Strain along [001] under uniaxial stress and the mean nearest-neighbour distance of SrSn2PbO6 (I-42m): locating a target value

Find the strain along [001] under uniaxial stress for which the mean nearest-neighbour distance of SrSn2PbO6 (I-42m) equals 2.1842 Å, within 0.0010 Å. The calculations use MACE-MPA-0 and run in MACE. The runs can be done at -2, -1, 0, +1 and +2 %. No other settings are possible.

At 0 %, the first calculation gives 2.1922 Å. The value so far is too high. We know that stretching a crystal usually moves its atoms apart. So the next setting is −2 %, on the side this points to. It gives 2.1769 Å.

By a linear estimate, the target is reached at about −1.0 %. We take −1 %, the nearest setting. The run gives 2.1846 Å. This value is close enough to the target of 2.1842 Å. The search stops here.